At which share of Ga replaced by Sc does the lattice parameter a of GaCuO2 (R-3m) reach 2.97 Å, within 0.01 Å? I answer this with PBEsol calculations in VASP 6.6.1. Only the settings 0, 33.3, 66.7 and 100 % can be calculated here.

I start at 100 %, which gives 3.21 Å. At the extreme setting used first, the computed value is too high. The remaining settings lie on a single side, and 66.7 % is taken next. It gives 3.13 Å. From a straight line through the last two points, the target should lie at about 0 %. The closest setting I can use is 0 %, and it gives 2.97 Å. This is within the tolerance, so I stopped after three runs.